**Picking one of the crystals that contain silicon to match a minimum direct gap**

Calculations with LDA in FLEUR MaX-R8.1, done one candidate at a time, were used to find which of 10 crystals that contain silicon has a minimum direct gap of 1.278 eV, within 0.080 eV. Geometries come from an earlier relaxation with r2SCAN. For guidance, the known mean atomic mass of every candidate is listed below.

```
candidate      structure  mean atomic mass (u)
SiGeSn2O8           C2/m                 38.84
ZnSiAs2            I-42d                 60.83
MgSiAs2            I-42d                 50.56
Si7Ge              P-43m                 33.65
CaSiF6             Fm-3m                 22.77
Si7Sn              P-4m2                 39.41
Sr2Si       antifluorite                 67.78
TiSi2GeO8             Pm                 25.39
BaNa2SiTe4         I-42m                 90.22
Zr3SiO8             Immm                 35.81
```

Earlier results for crystals that contain silicon show that those with a higher mean atomic mass mostly have a smaller minimum direct gap. That guides the choice here.

First candidate: MgSiAs2, with a minimum direct gap of 1.132 eV. The result is too low. Si7Sn, whose mean atomic mass is 39.41 u and so lower, gives 0.274 eV. Si7Sn breaks the expected trend, which shows that mean atomic mass does not account for everything. Since the value is too low, a lower mean atomic mass is needed. TiSi2GeO8, with 25.39 u, gives 1.260 eV. That is close enough to 1.278 eV to be within the tolerance, so this crystal is the one sought.